For Si3C (P-4m2), we seek the pressure at which the maximum zone-centre phonon frequency without LO shift equals 923 cm⁻¹ within 4 cm⁻¹, using Tersoff calculations in LAMMPS. For reference, the available settings are 0, 3, 6 and 9 GPa, and no others.

We begin at 9 GPa, which gives 946 cm⁻¹.

A value above the target at the outermost setting leaves settings on one side only. The next, 3 GPa, yields 897 cm⁻¹.

A linear estimate from the last two runs puts the target near 6.2 GPa. The closest setting that can be used is 6 GPa, and it gives 922 cm⁻¹.

With this, the target of 923 cm⁻¹ is reached within the tolerance, and no further runs are needed.